At which strain along [0001] under uniaxial stress does the volume per atom of RbAu3Se2 (P-3m1) come to 32.02 Å³, within 0.01 Å³? Calculations with PBE, run in VASP 6.6.1, are used to answer this. Only the settings -0.75, 0, +0.75 and +1.5 % can be used for runs.

The first run is made at +0.75 %. Result: 32.21 Å³. The value so far is too high. Since stretching a crystal usually gives it more volume, 0 % was run next. It gave 32.12 Å³. The last two runs, joined by a straight line, point to about -0.83 %. At -0.75 %, the nearest available, 32.02 Å³ is obtained. This result lies within the tolerance, so no further runs are needed. Total: three runs.

All runs described above are listed below in the order in which they were made.

```
strain (%)  volume per atom (Å³)
0.75                       32.21
0                          32.12
-0.75                      32.02
```